# Biaxial strain in the (0001) plane needed for a given density of states near the Fermi level in InFeO3 (P6_3/mmc)

Calculations with PBEsol, run in VASP, were used to find the biaxial strain in the (0001) plane that brings the density of states near the Fermi level of InFeO3 (P6_3/mmc) to 0.70 states/eV per atom, allowing a deviation of 0.01 states/eV per atom. Calculations for this entry are available only at -3, -2, -1 and 0 %.

A first calculation at -3 % returns 0.61 states/eV per atom. The opening run sat at the end of the available range and fell short of the target. Only one direction is left to try, so -2 % follows, with a result of 0.65 states/eV per atom.

Taking a straight line through the previous two runs, the target falls at about -0.8 %, and the closest setting that can be used, -1 %, produces 0.69 states/eV per atom. With this the result falls inside the tolerance, so no further runs are needed.